Runs with r2SCAN+D4 in the unnamed code are used to find the pressure at which SeC2S2N2 (Pnma) reaches a lattice parameter a of 9.5169 Å. A deviation of up to 0.0100 Å is accepted. Calculations are available only at 0, 0.5, 1 and 1.5 GPa.

The starting point is 0 GPa. There the value is 9.6699 Å.

A result that is too high calls for a change of setting. The change is chosen because pressure usually shortens the lattice parameters. 0.5 GPa is taken next. It yields 9.5873 Å.

A straight line through the last two runs reaches the target at about 0.93 GPa. The nearest available setting is 1 GPa. It gives 9.5229 Å.

The target of 9.5169 Å is reached within the tolerance. The search ends after three runs.

For reference, the following table gives every run in the order in which it was made.

```
pressure (GPa),a (Å)
0,9.6699
0.5,9.5873
1,9.5229
```